The task is to pick, from 10 crystals of space group Amm2 that contain tin, a crystal whose net spin moment per atom is 1.44 μB, give or take 0.05 μB. Each candidate is calculated in turn with PBE, using VASP.

The following table gives one value per candidate: its mean nearest-neighbour distance, as found in earlier calculations.

```
candidate    mean nearest-neighbour distance (Å)
Fe5NiGeSn                                  2.521
Mn3Au3Sn2                                  2.824
Co2Cu3AgSn2                                2.627
Mn5NiGeSn                                  2.506
MnCu2SnSe4                                 2.467
Mn3CuAu2Sn2                                2.791
NbFeSn2O6                                  1.960
CdCuSn2O4                                  2.102
FeCu2Sn                                    2.612
ZrCo2SnH6                                  1.733
```

When we choose among the candidates, a pattern from earlier results helps. In crystals of space group Amm2 that contain tin, those with a larger mean nearest-neighbour distance mostly also have a larger net spin moment per atom.

We begin the search with Mn5NiGeSn. The result is 1.11 μB. Too low. So the next pick has a larger mean nearest-neighbour distance. Mn3CuAu2Sn2, with 2.791 Å, gives 1.28 μB. Too low, so next comes Mn3Au3Sn2 with a larger mean nearest-neighbour distance of 2.824 Å, giving 1.44 μB. This matches the target of 1.44 μB, so this crystal is the one we were looking for. The search took three runs.